# Tuning the pressure to reach a chosen mean nearest-neighbour distance in Y3AlO6 (R3)

The goal is a mean nearest-neighbour distance of 2.0025 Å for Y3AlO6 (R3), within 0.0030 Å. We look for the pressure that gives it. The runs use MACE-MPA-0 in MACE. There are runs at 0, 3, 6, 9 and 12 GPa. Those are the only settings we can use.

We start at 0 GPa. The result is 2.0543 Å. Right now we are too high. From physics, pressure usually brings the atoms closer together. So the next run should use 6 GPa. That run gives 2.0268 Å. Use the last two points for a linear estimate. That gives about 11.3 GPa. The available setting nearest to it is 12 GPa, with 2.0023 Å. That is close enough to the target. The search took three runs.